**Determination of the share of Te replaced by Se required for a target volume per atom in Bi2Te3 (R3m)**

For Bi2Te3 (R3m), the share of Te replaced by Se required to bring the volume per atom to 32.140 Å³, within 0.300 Å³, was established by a series of rVV10 calculations with Quantum ESPRESSO. Runs can be performed only at the settings 0, 33.3, 66.7, 83.3 and 100 %, and no intermediate values are accessible.

The search was started at 33.3 %, where 34.493 Å³ was found.

The value was too high. To establish the direction of the change, a further run was carried out at 83.3 %, which gave 31.305 Å³.

Linear estimation from the last two runs gives approximately 70 %. The calculation was therefore performed at 66.7 %, the nearest setting available, and gave 32.327 Å³.

This result agrees with the target within the tolerance, so that no further runs were required.

For reference, the runs discussed above are tabulated below in the order in which they were made.

| share replaced (%) | volume per atom (Å³) |
|---|---|
| 33.3 | 34.493 |
| 83.3 | 31.305 |
| 66.7 | 32.327 |